**Among crystals of two elements, a crystal with a given effective hole mass**

Among 14 crystals of two elements, the aim is to find one with an effective hole mass of 1.79 mₑ, within 0.07 mₑ, by calculating the effective hole mass with PW91 in FLEUR MaX-R8.1 for one candidate after another. The crystal structures had been relaxed with PBEsol before these calculations.

Listed below is the minimum direct gap of each candidate, taken from earlier calculations.

| candidate | structure | minimum direct gap (eV) |
|---|---|---|
| CuCl | wurtzite | 0.707 |
| GaP | wurtzite | 1.374 |
| CdTe | zinc blende | 0.696 |
| Al2O3 | C2/m | 4.950 |
| CdS | wurtzite | 1.186 |
| AlP | zinc blende | 3.252 |
| AlSb | zinc blende | 1.512 |
| GaP | zinc blende | 1.836 |
| GaAs | zinc blende | 0.432 |
| ZnO | wurtzite | 0.839 |
| CsF | rock salt | 5.789 |
| InP | zinc blende | 0.626 |
| AlN | wurtzite | 4.211 |
| BeO | wurtzite | 7.668 |

Among crystals of two elements, a larger minimum direct gap has mostly gone with a larger effective hole mass in earlier results, and this guides the search. Calculated first, InP gives 0.12 mₑ. Too low a result calls for a larger minimum direct gap, and AlN, with 4.211 eV, gives 0.67 mₑ. That is too low, so a crystal with a larger minimum direct gap comes next: CsF, whose minimum direct gap is 5.789 eV. It gives 1.84 mₑ. The crystal thus meets the target within the tolerance, and the search ended.